# Adjustment of pressure toward a set lattice parameter b for In12CuAg2Au (Pmm2)

The lattice parameter b of In12CuAg2Au (Pmm2) was to be brought to 6.184 Å, within 0.004 Å, by choosing the pressure. Each run used PET-MAD-S 1.6 in UPET. Runs were possible only at 0, 0.5, 1 and 2 GPa.

The search started at 2 GPa, which gave 6.145 Å. The value so far was too low. Since pressure usually shortens the lattice parameters, the next run used 0.5 GPa, which gave 6.206 Å. The last two results, joined by a straight line, pointed to about 1.04 GPa. The nearest setting was 1 GPa, which gave 6.185 Å. That met the target of 6.184 Å within the tolerance, which closed the search.